## Which biaxial strain in its plane gives ScSbSe3 (single layer) the wanted maximum zone-centre phonon frequency without LO shift

Search over the biaxial strain in its plane for ScSbSe3 (single layer), target maximum zone-centre phonon frequency without LO shift 266 cm⁻¹, tolerance 1 cm⁻¹. Method r2SCAN, program VASP. Settings that can be run are limited to -0.8, 0, +0.8 and +1.6 %.

At 0 % the first run gives 278 cm⁻¹.

Above target. To find the direction, a second run at +1.6 %: 266 cm⁻¹. The target was 266 cm⁻¹, and this result is within tolerance. Done.